Which strain along [0001] under uniaxial stress gives Si3N4 (P6_3/m) a minimum direct gap of 4.13 eV, to within 0.03 eV? This is determined by calculations with PBEsol in VASP 6.6.1. No settings other than -1, 0, +1 and +2 % can be run.

At 0 %, the result is 4.38 eV. The value is too high, and a single point gives no direction. A second run at +1 % gives 4.23 eV.

The last two results, joined by a straight line, reach the target at about +1.7 %. At +2 %, the nearest available setting, the result is 4.07 eV. +1 % and +2 % are adjacent and their results straddle 4.13 eV. Neither is close enough. +2 % gives the smaller deviation, with 4.07 eV. On a straight line, 4.13 eV would be reached at about +1.6 %.